The aim is to find the biaxial strain in the (10-10) plane at which the density of GaIn3O6 (R32) reaches 7.016 g/cm³, to within 0.009 g/cm³. Calculations with PBEsol in VASP are used for this. Runs can be performed only at 0, +0.75, +1.5 and +2.25 %.

The first run, at 0 %, gives 7.074 g/cm³.

+0.75 % is chosen next because the value is too high and stretching a crystal usually lowers its density. It gives 7.016 g/cm³. The result is close enough to the target, and no further runs are needed.